Which of 12 crystals that contain lead has an effective hole mass of 0.199 mₑ, within 0.020 mₑ? We calculate the effective hole mass with AM05 in VASP 6.6.1, one candidate at a time. All calculations start from structures previously relaxed with PBEsol.

From earlier calculations we already know the band gap of every candidate, as the following table shows.

```
candidate   structure  band gap (eV)
MgPb2Se2S      Cmc2_1           0.99
ZrTiPb2O6        P4mm           1.70
Hf2SnPb3O9     P4/mmm           2.42
CdPb2Te3           C2           0.66
Si4PbC5           I-4           1.84
Ti2SnPb3O9       Cmmm           2.33
TiSnPb2O6         R3m           2.57
CdPbSe2            Cm           1.15
TiSnPb2O6        P4mm           2.28
TlPbI2Br       P2_1/m           1.72
TlPbI2Br       P4/mmm           1.14
ZrTi2Pb3O9       Cmmm           2.03
```

For crystals that contain lead, earlier results suggest that the effective hole mass is mostly larger where the band gap is larger. We use this as a guide.

Starting with Si4PbC5, we obtain 0.487 mₑ. The result lies above the target, so we pick CdPbSe2, whose band gap of 1.15 eV is smaller. Its result is 0.726 mₑ. This goes against the rule: CdPbSe2 is further from the target, not closer. The band gap evidently does not decide everything, and the search goes on. Because the last result is too high, the next choice is MgPb2Se2S, a crystal with a smaller band gap (0.99 eV). It gives 0.208 mₑ. With this result inside the tolerance, the search stops here, after three runs.